We have 11 crystals that contain bismuth. We look for one with a mean nearest-neighbour distance of 2.5957 Å, within 0.0200 Å. Each candidate is calculated separately with rev-vdW-DF2, using CP2K.

Each candidate comes with a known mean atomic mass, shown in the table.

```
candidate          mean atomic mass (u)
TaGaCd2Bi4 (Pmm2)                163.93
PtBi2 (Pa-3)                     204.35
GeBi3SbTe7 (P3m1)                142.88
Bi2TeSe2 (R-3m)                  140.70
SrBiS2F (P4/nmm)                  75.94
BaLiBi (P-6m2)                   117.75
BaBiS2F (P4/nmm)                  85.89
CuPdSnBi (P3m1)                  124.41
ScBi (rock salt)                 126.97
CaBiS2F (P4/nmm)                  66.44
AuBiSe2 (P3m1)                   140.97
```

What do earlier results tell us? For crystals that contain bismuth, the mean nearest-neighbour distance is mostly larger when the mean atomic mass is higher. We pick candidates with this in mind.

1. We start with ScBi. The result is 3.0212 Å.
2. This is too high. So we pick a crystal with a lower mean atomic mass: CaBiS2F, with 66.44 u. It gives 2.5417 Å.
3. A linear estimate from the last two results gives a mean atomic mass of about 73.26 u. Among the crystals left, SrBiS2F is nearest, at 75.94 u. There we get 2.5946 Å.

For SrBiS2F we get 2.5946 Å. This is close enough to 2.5957 Å. In total we made three runs.